**Density of TaVSe5 (Pm) as a function of biaxial strain in the (001) plane**

The aim is to find the biaxial strain in the (001) plane at which the density of TaVSe5 (Pm) reaches 5.34 g/cm³, within 0.01 g/cm³. This is determined from PET-OMat-S+D3(BJ) calculations in UPET. Only the following settings can be computed: -1, 0, +1 and +2 %.

The search begins at 0 %, which gives 5.43 g/cm³. The value so far is too high. Since stretching a crystal usually lowers its density, the next setting is +1 %, which gives 5.34 g/cm³. The run at +1 % gives 5.34 g/cm³, which meets the target of 5.34 g/cm³ after two runs.